Biaxial strain in the (0001) plane as a means of fixing the maximum zone-centre phonon frequency without LO shift of MoSeS (P6_3mc)

For MoSeS (P6_3mc), the biaxial strain in the (0001) plane is sought that gives a maximum zone-centre phonon frequency without LO shift of 426 cm⁻¹, with a tolerance of 1 cm⁻¹. All runs use rev-vdW-DF2 in VASP. Calculations can be carried out at the following settings only: -1, 0, +1 and +2 %.

Starting at 0 %, the calculation yields 430 cm⁻¹. With the result above the target and only one point available, a probe at -1 % follows and yields 434 cm⁻¹. The last two runs, joined by a straight line, place the target at about +1.0 %. At +1 %, the nearest setting available, the result is 426 cm⁻¹. With this result inside the tolerance, the search is concluded.